Reaching a target mean nearest-neighbour distance in Mo2SeS3 (C2/m) by varying the biaxial strain in the (100) plane

The question: at which biaxial strain in the (100) plane does the mean nearest-neighbour distance of Mo2SeS3 (C2/m) reach 2.4300 Å, within 0.0008 Å? Calculations with PBE+D3(BJ) in VASP answer it. Runs are available only at -0.8, 0, +0.8 and +1.6 %.

First run: at +0.8 %, the result is 2.4242 Å. So far the value is too low. We know that stretching a crystal usually moves its atoms apart. The search therefore moves to +1.6 %. The result is 2.4296 Å. The target was 2.4300 Å. This result lies within the tolerance, so we stop after two runs.